To find a crystal among 11 crystals of space group P4/nmm that contain nitrogen with a density of 10.33 g/cm³ (within 0.20 g/cm³), candidates were calculated one after another at the SevenNet-l3i5 level using SevenNet. Each candidate's mean atomic mass, known in advance, is listed below.

| candidate | mean atomic mass (u) |
|---|---|
| ZrHfN2 | 74.4 |
| NbCr2WN2 | 68.1 |
| ZrTiN | 51.0 |
| CaGaN | 41.3 |
| ScHfN2 | 62.9 |
| ZrRuN | 68.8 |
| LaNiBN | 55.6 |
| In2BiN | 113.2 |
| MgZnCd4N4 | 59.5 |
| MgGaN | 36.0 |
| ZrWN | 96.4 |

Among crystals of space group P4/nmm that contain nitrogen, a higher mean atomic mass has mostly gone with a higher density in earlier results, and the choice of candidates is guided by this.

For the first candidate, ZrRuN, the calculation gives 7.89 g/cm³.

Since the result falls short of the target, we moved to a higher mean atomic mass and calculated ZrWN (96.4 u), obtaining 11.06 g/cm³.

Being too high, this led us to a candidate with a lower mean atomic mass, namely ZrHfN2 (74.4 u), for which the calculation gives 10.32 g/cm³.

This matches the target of 10.33 g/cm³ within the tolerance, so this crystal is the one in question.